The band gap of HfO2 (I4_1/amd) should come to 4.954 eV, give or take 0.010 eV. We vary the biaxial strain in the (001) plane and compute the band gap with r2SCAN in VASP 6.6.1. We can only run the calculations at -1, -0.5, 0, +0.5 and +1 %.

A first calculation at 0 % returns 5.055 eV. That is too high. We need a second point to see the trend and choose +0.5 %. The result is 4.984 eV. The last step went the right way but not far enough. The next run, at +1 %, gives 4.911 eV. We found no setting within the tolerance. The target of 4.954 eV lies between the values for +0.5 % and +1 %. Of these, +0.5 % is closer, at 4.984 eV. Interpolating between the two gives roughly +0.71 %.